To find a crystal with a density of 4.01 g/cm³, within 0.10 g/cm³, among 16 crystals that contain sulfur, the candidates are calculated successively with PBEsol in VASP. Known values of the mean atomic mass for all candidates are collected in the table below.

```
candidate      structure  mean atomic mass (u)
MgZn2Cd3Se2S4       P3m1                 64.87
ZrHfSN2               Cm                 65.96
TiZnCu2Se2S2        Fmm2                 57.80
ZnPbTeS           P4/mmm                108.06
GePb2Se2S           Immm                112.84
WMoS4               Cmmm                 68.01
SrSnS3          P6_3/mmc                 60.50
CuSiBiS              R3m                 83.17
ZnCd7S8             P3m1                 69.30
Mg6WSO12             R-3                 27.69
Cu2SeS              R-3m                 59.53
ZrSnS4              Cmmm                 56.36
GaInS3               R32                 56.14
Na2HgS2           I4/mmm                 62.14
Mg6SeS5             P3m1                 32.09
LiCuAgS2           I-4m2                 48.50
```

Among crystals that contain sulfur, a higher mean atomic mass has in earlier results mostly gone together with a higher density. The search draws on this tendency.

MgZn2Cd3Se2S4 is calculated first and gives 4.55 g/cm³.

The result lies above the target. A candidate with a lower mean atomic mass is therefore selected, namely ZrSnS4, at 56.36 u, and its calculation yields 4.10 g/cm³.

This identifies the crystal sought, and the search concludes after two runs.